### Locating a prescribed effective hole mass within crystals that contain zinc

Among 13 crystals that contain zinc, the search looks for an effective hole mass of 4.0 mₑ, allowing 0.1 mₑ. Each candidate is calculated separately with PBEsol in GPAW 26.7.0. Earlier calculations give the band gap of each candidate:

```
candidate	band gap (eV)
ZnCdSiGeO6 (Pc)	2.1
MgZnSiO4 (I2_12_12_1)	3.4
CaZnSeS (P3m1)	1.8
Mg3ZnGe2O8 (P-3m1)	2.7
ZnSiN2 (Pna2_1)	3.4
ZnPbSe2 (P-4m2)	0.3
Zn2CdHgTe4 (I-4)	0.5
Zn8TeSeS6 (Cm)	0.9
CaZnO2 (P-4m2)	1.2
Mg3Zn2Hg3Se8 (Cmm2)	0.6
ZnCdC4S4N4 (I-4)	3.5
Zn4Te3Se (I-42m)	1.2
K2ZnCdO3 (P2_1)	1.0
```

Earlier results for crystals that contain zinc show that those with a larger band gap mostly have a larger effective hole mass. This guides the choice of candidates. For ZnPbSe2, the first candidate, the effective hole mass is 0.4 mₑ. The value is too low. The candidate ZnCdC4S4N4 has a larger band gap, 3.5 eV, and its result is 4.0 mₑ. The search ends with this crystal.